The question is at which pressure the maximum zone-centre phonon frequency without LO shift of Si5GeN8 (I-4) reaches 989.0 cm⁻¹, within 3.0 cm⁻¹. Calculations with PBEsol in VASP answer it. Runs are available only at the following settings: 0, 4, 8 and 12 GPa.

Starting at 0 GPa gives a value of 935.6 cm⁻¹.

The first setting tried was the outermost one available. The value it produced was too low. Only one direction is left open. The next run uses 8 GPa and returns 970.9 cm⁻¹.

A straight line through the two latest points reaches the target at roughly 12.1 GPa. The setting 12 GPa comes closest. The run there gives 987.1 cm⁻¹.

This value counts as a match for the target of 989.0 cm⁻¹. The search ends here.

Every run is listed in the table that follows. The rows keep the order in which the runs were made.

\begin{tabular}{lr}
\hline
pressure (GPa) & max. phonon at Γ, no LO shift (cm⁻¹) \\
\hline
0 & 935.6 \\
8 & 970.9 \\
12 & 987.1 \\
\hline
\end{tabular}